# Selection from crystals that contain tantalum by mean nearest-neighbour distance

Among 14 crystals that contain tantalum, the aim is a mean nearest-neighbour distance of 2.1057 Å (tolerance 0.0200 Å). Candidates are calculated one by one using r2SCAN in VASP. The following table gives the known mean atomic mass of every candidate.

| candidate | structure | mean atomic mass (u) |
|---|---|---|
| TaReWP3 | Cm | 107.3 |
| HfTa2NbC4 | Pmm2 | 85.2 |
| Ba2TaBiO6 | P4/mmm | 76.1 |
| Ta3Nb3CN5 | P4mm | 75.3 |
| Ta4GaTe4Se4 | F-43m | 124.6 |
| TaAgO3 | cubic perovskite | 67.4 |
| Ta3NbRh12 | Im-3m | 116.9 |
| Ta3NbN4 | C2/c | 86.5 |
| ZrTa3Nb4N8 | P3m1 | 69.9 |
| LiTaTeO6 | Imma | 45.7 |
| TaSbC2 | P6_3mc | 81.7 |
| TaW2C | R-3m | 140.2 |
| LaHf2TaO8 | I-4 | 67.1 |
| TiTaC2 | P-6m2 | 63.2 |

For crystals that contain tantalum, a larger mean nearest-neighbour distance has mostly been found together with a higher mean atomic mass, and the selection relies on this.

The first candidate is LiTaTeO6, with a mean nearest-neighbour distance of 1.9876 Å.

Since the value lies below the target, we choose LaHf2TaO8, a crystal with a higher mean atomic mass (67.1 u). It returns 2.0058 Å.

To raise the result, the search moves to a higher mean atomic mass with TaSbC2 (81.7 u), which gives 2.1014 Å.

This is the crystal sought, and the search ends after three runs.